# Searching over the share of Cd replaced by Ga for a wanted lattice parameter a of Cd2TeSe (P4/nmm)

The lattice parameter a of Cd2TeSe (P4/nmm) depends on the share of Cd replaced by Ga. We look for the share of Cd replaced by Ga that gives 4.1528 Å, within 0.0020 Å. For this we run rev-vdW-DF2 calculations in VASP. Settings in between cannot be run. The allowed settings are 0, 6.25, 12.5 and 25 %.

We start at 12.5 %. The result is 4.1411 Å. The value is too low. To find the direction, we try 25 %. This gives 4.1174 Å. A straight line through the last two runs reaches the target at about 6.3 %. The nearest available setting is 6.25 %. It gives 4.1522 Å. The result agrees with 4.1528 Å within the tolerance. The search ends after three runs.